The goal is the biaxial strain in the (0001) plane at which MgZnGe2O6 (R3) has a band gap of 2.46 eV, to within 0.04 eV. Each run uses PBEsol in Quantum ESPRESSO 7.5. The available settings are 0, +1.5, +3 and +4.5 %. No others can be computed.

The first run, at 0 %, gives 2.97 eV.

The result is too high, and the first run sat at the edge of the range. So only one direction is left. Running +3 % gives 2.45 eV.

The target is 2.46 eV, and this result lies within the tolerance. We stop here.